# Choosing the pressure for a set band gap in InB7N8 (Cmm2)

This search looks for the pressure that gives InB7N8 (Cmm2) a band gap of 2.431 eV ± 0.004 eV. The runs are made with rev-vdW-DF2 in VASP. Results can be obtained at 0, 2, 4 and 8 GPa only.

The first run is at 8 GPa and gives 2.348 eV. The first run used an end setting. Its result is too low. So the remaining candidates all lie on one side. The run at 2 GPa comes next. It yields 2.383 eV.

The last step went the right way, but not far enough. The next run goes further, to 0 GPa. It gives 2.432 eV. This lies within the tolerance. The search ends after three runs. Interpolated between the runs, the setting for exactly 2.431 eV is about 0.04 GPa.